Setting the volume per atom of ZnCdSeS (P3m1) by pressure

At what pressure does the volume per atom of ZnCdSeS (P3m1) reach 23.4 Å³, within 0.1 Å³? We answer this with Stillinger-Weber calculations in LAMMPS. Only 0, 1, 2 and 4 GPa can be used as settings for the runs.

The run at 2 GPa comes out at 23.0 Å³. The current value is too low. As pressure lowers the volume per atom, 1 GPa is the sensible next step, and it gives 23.4 Å³. That falls within the tolerance, which ends the search after two runs.